Target: electron affinity of 4.11 eV ± 0.04 eV among 10 films that contain tellurium. Candidates are calculated one by one with LDA in GPAW. Before the calculations, each structure was relaxed using r2SCAN. Earlier calculations give the band gap of each candidate:

| candidate | crystal structure | film | band gap (eV) |
|---|---|---|---|
| MgPbTeSe(11-20) | R3m | 6.4 Å | 0.690 |
| GeSn2Te2Se(11-20) | P3m1 | 6.4 Å | 0.698 |
| Ag4TeSe(010) | Pc | 8.7 Å | 0.529 |
| Pb4Te2SeS(010) | C2/m | 8.8 Å | 1.030 |
| CdSiTeC(11-20) | R3m | 7.8 Å | 0.672 |
| SnPbTe2(110) | P4/mmm | 9.6 Å | 0.337 |
| Hg2TeS(11-20) | R3m | 8.8 Å | 0.703 |
| Zn3TeSeS(100) | Imm2 | 6.1 Å | 1.469 |
| Pb3TeSe2(001) | Immm | 13.2 Å | 0.810 |
| MgZn2Te3(11-20) | P3m1 | 6.5 Å | 1.793 |

For films that contain tellurium, earlier results link band gap and electron affinity: where the band gap is larger, the electron affinity is mostly smaller. This sets the order of the search.

Starting with Hg2TeS(11-20): 4.73 eV. The result is too high. Moving to a larger band gap, Zn3TeSeS(100) at 1.469 eV gives 4.06 eV. Below target. Next is Pb4Te2SeS(010), with a smaller band gap of 1.030 eV: 3.74 eV. The rule of thumb fails for Pb4Te2SeS(010): its result moved away from the target. So band gap is not the only factor. The search goes on. To bring the value up, Pb3TeSe2(001) is chosen for its smaller band gap (0.810 eV). Result: 4.08 eV. This crystal is the one that was looked for, and the search ends.